### Finding the biaxial strain in the (001) plane that gives AgAu2Pt3 (C2) a target volume per atom

You vary the biaxial strain in the (001) plane for AgAu2Pt3 (C2) until its volume per atom comes to 16.51 Å³ within 0.02 Å³. The calculations run in the unnamed plane-wave code with r2SCAN. Only the settings -0.8, 0, +0.8 and +1.6 % are available for runs.

At 0 %, the first calculation yields 16.27 Å³. The current value is too low. From physics we know that stretching a crystal usually gives it more volume, so +0.8 % is the sensible next choice. It yields 16.39 Å³. From a linear estimate, the target lies at about +1.60 %. You run the nearest setting, +1.6 %, which gives 16.51 Å³. With this result the search is complete.